Matching a required mean nearest-neighbour distance across crystals that contain nickel

Among 10 crystals that contain nickel, the crystal with a mean nearest-neighbour distance of 2.5953 Å, within 0.0100 Å, was searched for by calculating candidates individually with r2SCAN in VASP 6.6.1.

The mean atomic mass of every candidate is known in advance and is given in the following table.

```json
[
  {"candidate": "GaNi3", "structure": "Fm-3m", "mean atomic mass (u)": 61},
  {"candidate": "InNi4Ge3", "structure": "Im-3m", "mean atomic mass (u)": 71},
  {"candidate": "NiCu2SnS4", "structure": "I-4", "mean atomic mass (u)": 54},
  {"candidate": "Ga4NiIr3", "structure": "Im-3m", "mean atomic mass (u)": 114},
  {"candidate": "VNiP", "structure": "half-Heusler", "mean atomic mass (u)": 47},
  {"candidate": "NiHg", "structure": "P4/mmm", "mean atomic mass (u)": 130},
  {"candidate": "Ni3Cu3Sn2", "structure": "R-3m", "mean atomic mass (u)": 76},
  {"candidate": "MgNi2O4", "structure": "spinel", "mean atomic mass (u)": 29},
  {"candidate": "Ni3Sn2Bi2", "structure": "Cm", "mean atomic mass (u)": 119},
  {"candidate": "CoNi2Pd3", "structure": "Amm2", "mean atomic mass (u)": 83}
]
```

Earlier data for crystals that contain nickel suggest that the mean atomic mass and the mean nearest-neighbour distance vary together: where the mean atomic mass is higher, the mean nearest-neighbour distance is mostly larger as well. The choice of candidates followed this pattern.

InNi4Ge3 was calculated first, with a mean nearest-neighbour distance of 2.5849 Å. Since the value was too low, Ni3Cu3Sn2 was calculated next, its mean atomic mass of 76 u being higher. The result was 2.5596 Å. The result for Ni3Cu3Sn2 moved away from the target, contrary to the rule of thumb, which indicates that the mean atomic mass is not the only factor. The search was nevertheless continued. With the result below the target, the search moved to CoNi2Pd3, whose mean atomic mass is higher at 83 u, and obtained 2.5545 Å. CoNi2Pd3 did not follow the expected trend and moved the result away from the target. Since the mean atomic mass evidently does not account for everything, further candidates were calculated. Since the value was too low, Ga4NiIr3 was calculated next, its mean atomic mass of 114 u being higher. The result was 2.6017 Å. As the value lies within the tolerance, this is the crystal sought, found after four runs.